**Picking one of the crystals that contain silicon by its cohesive energy**

The question was which of 8 crystals that contain silicon had a cohesive energy of 2.206 eV/atom, within 0.030 eV/atom. We calculated the cohesive energy one candidate at a time, with Hartree-Fock in VASP 6.6.1. A prior relaxation with r2SCAN+D3(BJ) supplied the crystal structures. The mean atomic mass was already known for every candidate. It is listed below.

```
candidate  structure  mean atomic mass (u)
SiO2       CdI2 type                    20
SiS2        P4_2/nmc                    31
SiS2       CdI2 type                    31
Si2TeS3           Cm                    47
SiTeS           Ima2                    63
SiSe2      CdI2 type                    62
SiSeS           P2/m                    46
SiS2            Ibam                    31
```

We relied on a trend seen in crystals that contain silicon. Where the mean atomic mass was higher, the cohesive energy was mostly lower. The next candidate was picked on that basis. The search began with SiSeS, which gave 1.913 eV/atom. The value fell short, so we moved to a lower mean atomic mass. SiS2 (CdI2 type), at 31 u, gave 2.206 eV/atom. That result lay within the tolerance. This was the crystal looked for, found after two runs.